Which of 10 crystals that contain cobalt has a net spin moment per atom of 0.11 μB, within 0.01 μB? We calculate the net spin moment per atom with PBE in VASP, one candidate after another. Earlier calculations give the volume per atom of each candidate, as the following table lists.

| candidate | volume per atom (Å³) |
|---|---|
| La2Zn2CoRh (Pnma) | 20.23 |
| Al3CoPtRh (P4mm) | 13.34 |
| Ti3VCo8 (R3m) | 12.08 |
| Li5Co9As7 (P-6) | 13.35 |
| TaCoSi2 (Pnma) | 13.69 |
| LuCo2P2 (I4/mmm) | 13.51 |
| MnCoAs6P2 (P-31c) | 16.59 |
| Co2Cu2SbAs (P4mm) | 14.57 |
| SrIn4Co (Pmma) | 24.02 |
| Mn3CoB2 (Fmm2) | 8.82 |

Earlier results establish a rule that holds for crystals that contain cobalt: as the volume per atom rises, the net spin moment per atom mostly falls. This rule steers the search. We begin with Mn3CoB2, which gives 0.47 μB. The value exceeds the target, so we move to La2Zn2CoRh, whose volume per atom of 20.23 Å³ is larger. It gives 0.00 μB. From a linear estimate through the last two results, the target lies at a volume per atom of about 17.56 Å³. The closest remaining crystal, MnCoAs6P2 (16.59 Å³), gives 0.11 μB. This crystal meets the target of 0.11 μB, and the search stops.